This section concerns the biaxial strain in the (111) plane needed for the volume per atom of Ca (fcc) to reach 41.2 Å³, within a tolerance of 0.1 Å³. I ran PBEsol calculations in the unnamed code at successive settings. Calculations can be carried out only at the following settings: -1, 0, +1 and +2 %.

I started the search at 0 %, which gave 40.6 Å³.

Given that stretching a crystal usually gives it more volume, and that the value so far was too low, the appropriate next setting was +1 %. At this setting I found 41.2 Å³. The result agrees with the target within the tolerance, and the search was complete after two runs.